You wanted to know at which share of Cl replaced by I Cs2Ge2Br3Cl3 (Cm) has a formation energy of -1.2857 eV/atom, to within 0.0100 eV/atom. I ran LDA in GPAW at several settings to find out. For the setting itself, the options are limited to 0, 33.3, 66.7 and 100 %.

Starting at 33.3 %, the calculation gave -1.4098 eV/atom. Too low, but with only one run I couldn't tell which way to move. A second run at 66.7 % gave -1.3483 eV/atom. Still short of the target after a step the right way, I tried 100 %, which gave -1.2865 eV/atom. With that, the target of -1.2857 eV/atom is met within the tolerance, and the search is done.